Which of 15 crystals of three elements has a net spin moment per atom of 1.326 μB, within 0.050 μB? We calculate the net spin moment per atom for one candidate at a time with PBE in VASP 6.6.1.

Each candidate's density of states near the Fermi level has been calculated before, and the values are gathered here.

\begin{tabular}{lrr}
\hline
candidate & structure & DOS within 0.2 eV of the Fermi level (states/eV per atom) \\
\hline
CoAg2Pb & Heusler & 1.761 \\
ZrVN2 & P-3m1 & 0.556 \\
VMnB4 & Pmmm & 0.413 \\
TiRuO4 & Cmmm & 0.554 \\
LuFePt & Imma & 0.700 \\
Mn6GaGe & P4/mmm & 1.159 \\
Hf2TiS6 & Immm & 0.447 \\
GdMnPb & P6\_3/mmc & 1.551 \\
Al5Co4Ni & P4/m & 0.557 \\
Zn3CuO4 & P3m1 & 0.422 \\
MnInO3 & P6\_3/mmc & 0.173 \\
Co3Ni2Cu2 & I4mm & 1.028 \\
Al2CoNi & I4/mmm & 0.610 \\
VNi2Sb & Heusler & 1.062 \\
Co4Ni3Cu & P-4m2 & 1.115 \\
\hline
\end{tabular}

The choice is guided by earlier results for crystals of three elements: those whose density of states near the Fermi level is higher mostly have a net spin moment per atom that is larger. We begin with Al5Co4Ni, whose net spin moment per atom comes out as 0.104 μB. Since the result is below the target, the next candidate should have a higher density of states near the Fermi level. We pick Mn6GaGe (1.159 states/eV per atom), which gives 1.357 μB. So this crystal is the one sought, found in two runs.